For Th3Si2 (P4/mbm), the biaxial strain in the (100) plane is sought at which the density equals 9.86 g/cm³ within a tolerance of 0.03 g/cm³. The density is calculated with PBEsol using the unnamed code. Calculations are available only at -2, -1, 0, +1 and +2 %.

A first calculation at -2 % yields 10.37 g/cm³.
Stretching a crystal usually lowers its density, as is known. As the value so far is too high, the search continues with -1 %, which produces 10.24 g/cm³.
A straight line through the last two runs reaches the target at about +1.9 %. The nearest available setting lies at +2 %, where the result is 9.86 g/cm³.
This is within the tolerance of the target, and the search ends here.